**Required share of Sb replaced by As for a target volume per atom in Ga3InSb4 (Amm2)**

Task: find the share of Sb replaced by As at which the volume per atom of Ga3InSb4 (Amm2) reaches 26.94 Å³, within 0.30 Å³. Calculations use PET-OMat-S in UPET 0.3.1. The run grid is fixed at 0, 25, 50, 75 and 100 %. Points between these settings cannot be run.

First run, at 50 %: 28.42 Å³. That is too high. One run does not show which way to go, so a second run is made at 75 %. It gives 26.94 Å³. This is within the tolerance. The search ends after two runs.